Worked example: which thickness of a film with (110) faces yields the wanted mean nearest-neighbour distance for Pd (fcc)

We want the thickness of a film with (110) faces at which Pd (fcc) has a mean nearest-neighbour distance of 2.7062 Å. A deviation of up to 0.0020 Å is acceptable. The calculations use PET-MAD-S 1.6 in UPET. The allowed settings are 4.1, 6.8, 9.6 and 12.3 Å, and no others.

At 12.3 Å, the calculation gives 2.7139 Å.

The first setting lies at the end of the range. Its value is too high. So the search continues on the one side that is left, with 9.6 Å. This gives 2.7065 Å. The value matches the target within the tolerance. The search is complete after two runs.